Selecting among films that contain tungsten by surface energy

Which of the 11 films that contain tungsten has a surface energy of 3.3 J/m²? A result within 0.1 J/m² is accepted, and the surface energy is obtained for each candidate separately from PET-MAD-S 1.6 calculations in UPET.

Earlier calculations give the mean nearest-neighbour distance of the candidates, which is tabulated below.

| candidate | crystal structure | film | mean nearest-neighbour distance (Å) |
|---|---|---|---|
| NbWO4(100) | Cmmm | 14.0 Å | 1.97 |
| ReW4(100) | C2/m | 19.4 Å | 2.65 |
| TaWSi4(100) | C2/m | 16.0 Å | 2.57 |
| NbW2Si6(100) | C2/m | 4.0 Å | 2.46 |
| WP2(010) | Cmc2_1 | 5.6 Å | 2.30 |
| W2MoSi5Ge(010) | Fmm2 | 6.8 Å | 2.54 |
| W2Mo5(0001) | R-3m | 12.7 Å | 2.63 |
| BaWO4(001) | I4_1/a | 12.9 Å | 1.94 |
| Ta2VW3(010) | Cmmm | 4.5 Å | 2.63 |
| IrWO4(100) | Cmmm | 13.2 Å | 1.94 |
| WO3(100) | P4/ncc | 10.5 Å | 1.77 |

Earlier results for films that contain tungsten show a tendency for a larger mean nearest-neighbour distance to go with a higher surface energy, and this tendency guides the search.

1. IrWO4(100) is calculated first. The result is 2.0 J/m².
2. The value lies below the target. A candidate with a larger mean nearest-neighbour distance is therefore needed, and WP2(010), with 2.30 Å, is calculated, giving 1.2 J/m².
3. Against expectation, WP2(010) has taken the search further from the target. Thus the mean nearest-neighbour distance alone does not decide the outcome, and further candidates must be tried. As the result is too low, ReW4(100) is taken next, its mean nearest-neighbour distance of 2.65 Å being larger. The calculation gives 3.8 J/m².
4. A straight line through the last two results puts the target at a mean nearest-neighbour distance of about 2.58 Å. Of the remaining candidates, TaWSi4(100) comes nearest (2.57 Å), and it gives 2.0 J/m².
5. Since the result falls short of the target, the next candidate should have a larger mean nearest-neighbour distance. W2Mo5(0001) is chosen (2.63 Å), and 3.3 J/m² is obtained.

This crystal meets the target within the tolerance, and no further candidates are examined after five runs.